For Ta4Ru2C3N3 (P-62m), the biaxial strain in the (10-10) plane yielding a density of 13.228 g/cm³ to within 0.050 g/cm³ is sought. PBEsol calculations with VASP are used for this purpose. No settings other than -3, -1.5, 0, +1.5 and +3 % were available for the calculations.

At +1.5 %, a value of 12.939 g/cm³ is obtained. The value obtained so far was too low. Since stretching a crystal usually lowers its density, the search was moved to -1.5 %, where 13.460 g/cm³ was obtained.

The target is estimated at roughly -0.2 % by a straight line through the last two points. The calculation is performed at the nearest available setting, 0 %, giving 13.201 g/cm³. The tolerance is therefore satisfied, and the search was completed after three runs.